Screening crystals of three elements by Debye temperature

We calculate the Debye temperature of 9 crystals of three elements one after the other with GAM in VASP, until a value lies within 10.00 K of 390.03 K. Earlier calculations give the mean nearest-neighbour distance of each candidate, listed below.

| candidate | structure | mean nearest-neighbour distance (Å) |
|---|---|---|
| AgPN2 | I-42d | 1.86 |
| Be3CuS4 | P-43m | 2.16 |
| NbAl3Ni2 | P4/mmm | 2.55 |
| Al2CoNi | Heusler | 2.49 |
| SrCa2Se3 | P-3m1 | 3.06 |
| SrCa2Te3 | P-3m1 | 3.29 |
| SrCa2S3 | P-3m1 | 2.91 |
| Mg6Se5S | C2/m | 2.70 |
| IrGeP | Pmn2_1 | 2.34 |

Among crystals of three elements, a larger mean nearest-neighbour distance has mostly gone with a lower Debye temperature in earlier results, and the search uses this as a guide.

Candidate 1, IrGeP, yields 429.72 K.

Above target, so the search moves to NbAl3Ni2, with a larger mean nearest-neighbour distance (2.55 Å), and obtains 548.44 K.

The result for NbAl3Ni2 moved away from the target, against the rule of thumb, so the mean nearest-neighbour distance is not all that counts. The search continues. Since the value is above the target, the next candidate has a larger mean nearest-neighbour distance: SrCa2Te3 at 3.29 Å, giving 218.49 K.

Linear estimate from the last two results: a mean nearest-neighbour distance of about 2.91 Å. Nearest remaining candidate: SrCa2S3 (2.91 Å). Result: 396.16 K.

This crystal fits the requirement within the tolerance, which completes the search after four runs.